Selecting from crystals that contain silicon by bulk modulus

Among 11 crystals that contain silicon, which one has a bulk modulus of 104.1 GPa, within 7.0 GPa? To answer this, we calculate the bulk modulus with rigid-ion Morse in LAMMPS, one candidate after another. Each candidate's mean nearest-neighbour distance is available from earlier calculations. These values appear in the table that follows.

| candidate | mean nearest-neighbour distance (Å) |
|---|---|
| Si2GeSnO8 (P-1) | 1.8254 |
| Mg4Ti2SiGeO12 (R3) | 1.8757 |
| MgZnSi2O6 (C2/c) | 1.6767 |
| ZrSiGeSnO8 (P-1) | 1.8779 |
| Mg2TiSiO6 (R-3) | 1.8488 |
| SnSiO4 (P6_3mc) | 1.6619 |
| Li2SiO3 (Cmc2_1) | 1.7063 |
| SiGe2SnO8 (P2) | 1.7863 |
| Mg4SiSnO8 (P2/m) | 1.9322 |
| TiSiGe2O8 (Cmmm) | 1.8725 |
| TiSiO4 (I-4) | 1.6394 |

Earlier results suggest a rule that holds for crystals that contain silicon. Where the mean nearest-neighbour distance is larger, the bulk modulus is mostly higher as well. We follow this rule in choosing candidates. The starting candidate is Mg4Ti2SiGeO12. The value obtained is 177.1 GPa. Too high. We move to a smaller mean nearest-neighbour distance and select SiGe2SnO8, with 1.7863 Å. There the value is 203.3 GPa. Contrary to the guide, SiGe2SnO8 took us further from the target. Evidently the mean nearest-neighbour distance does not decide everything. We go on. To lower the result, TiSiO4 is chosen for its smaller mean nearest-neighbour distance of 1.6394 Å. It gives 108.6 GPa. The result matches the target of 104.1 GPa. This crystal is the one sought.